Tuning the lattice parameter a of ZnSnO2 (P4mm) by pressure

Target: lattice parameter a of ZnSnO2 (P4mm) equal to 3.8820 Å ± 0.0020 Å, varying the pressure. Method: vdW-DF-cx, run in SIESTA. The set of permitted settings is restricted to 0, 1.5, 3 and 6 GPa.

Run 1: at 0 GPa, result 3.8993 Å.

The setting 3 GPa is chosen next, since the value so far is too high and pressure usually shortens the lattice parameters. The calculation at 3 GPa gives 3.8829 Å.

The tolerance is met, and no further runs are needed. The search took two runs.